Choice of biaxial strain in the (001) plane for a target band gap in BAs (zinc blende)

At what biaxial strain in the (001) plane does BAs (zinc blende) have a band gap of 0.790 eV, to within 0.030 eV? I find out with calculations in GPAW 26.7.0, using PBE. Calculations can be done at 0, +1, +2 and +3 % and at no other settings.

Beginning with 0 %, I get 1.206 eV.

I began at an extreme setting, and the value came out too high. That leaves the settings on a single side, and of these I take +1 % next. The result is 1.004 eV.

A straight line through the last two runs reaches the target at about +2.1 %. The nearest setting available is +2 %, which gives 0.810 eV.

With this value inside the tolerance, the search is complete after three runs.